Among 15 crystals that contain zirconium, which one has a density equal to 5.231 g/cm³, to within 0.080 g/cm³? We answer this by calculating the density of candidates in turn, using PET-OMat-S+D3(BJ) in UPET. The known mean atomic masses of the candidates are these.

| candidate | structure | mean atomic mass (u) |
|---|---|---|
| ZrO2 | I4_1/amd | 41 |
| SrZrBr2O2 | P4mm | 62 |
| ZrHf2PtS8 | P-1 | 75 |
| ZrSe2 | P2_1/c | 83 |
| Li2ZrSO6 | R3 | 23 |
| Zr4HfPtS12 | C2/m | 62 |
| ZrHfS4 | P2/m | 66 |
| ZrHfSe4 | I-4m2 | 98 |
| ZrHfSn4Se4S8 | Cm | 73 |
| ZrTi3O8 | C222 | 30 |
| Li2ZrSeO6 | R3 | 28 |
| Sr2ZrTiO6 | P4/mmm | 41 |
| Zr3Si2GeN8 | C2 | 37 |
| ZrS3 | P2_1/m | 47 |
| Zr3SiO8 | P-43m | 36 |

For crystals that contain zirconium, earlier results indicate that the density is mostly higher where the mean atomic mass is higher. We let this steer the search.

Starting with ZrSe2, the calculation gives 6.139 g/cm³.

The result is above the target. The next candidate should have a lower mean atomic mass, and SrZrBr2O2, at 62 u, gives 5.081 g/cm³.

From a linear estimate, a mean atomic mass of about 65 u should hit the target. Of the remaining crystals, ZrHfS4 is closest at 66 u, and its result is 5.084 g/cm³.

That is too low, so we turn to a crystal with a higher mean atomic mass: ZrHfSn4Se4S8, whose mean atomic mass is 73 u. It gives 5.231 g/cm³.

So this is the crystal we were seeking, and no further candidates need be examined.